### Search among crystals that contain silver for a given formation energy

Among 13 crystals that contain silver, the workflow seeks one with a formation energy within 0.040 eV/atom of -0.226 eV/atom, calculating the formation energy with r2SCAN+rVV10 in VASP for one candidate at a time. Candidates and their known mean atomic mass:

<table>
<tr><th>candidate</th><th>structure</th><th>mean atomic mass (u)</th></tr>
<tr><td>ZrZnAg2</td><td>Heusler</td><td>93.1</td></tr>
<tr><td>LaAgO3</td><td>cubic perovskite</td><td>59.0</td></tr>
<tr><td>Ag3Ru</td><td>Cu3Au type</td><td>106.2</td></tr>
<tr><td>AgBi2</td><td>R-3m</td><td>175.3</td></tr>
<tr><td>LiAg2Sn</td><td>Heusler</td><td>85.3</td></tr>
<tr><td>Cu7AgO4</td><td>P2/m</td><td>51.4</td></tr>
<tr><td>TlAgSe2</td><td>I-4m2</td><td>117.5</td></tr>
<tr><td>AgBiTe2</td><td>R-3m</td><td>143.0</td></tr>
<tr><td>Li2AlAg</td><td>Heusler</td><td>37.2</td></tr>
<tr><td>NbAg</td><td>Cmmm</td><td>100.4</td></tr>
<tr><td>AlGaAg2S4</td><td>I-4</td><td>55.1</td></tr>
<tr><td>TlAgTe2</td><td>I-4m2</td><td>141.9</td></tr>
<tr><td>Nb2Ag</td><td>Fmmm</td><td>97.9</td></tr>
</table>

The choice is guided by earlier results for crystals that contain silver: a higher mean atomic mass there mostly comes with a higher formation energy.

1. Run 1: Ag3Ru, giving 0.595 eV/atom.
2. To lower the result, Cu7AgO4 is tried, with a lower mean atomic mass of 51.4 u. It gives -0.476 eV/atom.
3. A straight line through the last two results puts the target at a mean atomic mass of about 64.2 u. Of the remaining candidates, LaAgO3 comes nearest (59.0 u) and gives -1.827 eV/atom.
4. Against the rule of thumb, LaAgO3 moved the result away from the target. Mean atomic mass alone does not decide, and the search goes on. Next, with a higher mean atomic mass: NbAg (100.4 u), giving 0.265 eV/atom.
5. Linear estimate: mean atomic mass of about 90.7 u. Nearest remaining candidate: ZrZnAg2 (93.1 u), giving -0.089 eV/atom.
6. Since the value is too high, the next candidate is LiAg2Sn, whose mean atomic mass is lower (85.3 u). Result: -0.207 eV/atom.

With this crystal the target -0.226 eV/atom is met, and the search ends after six runs.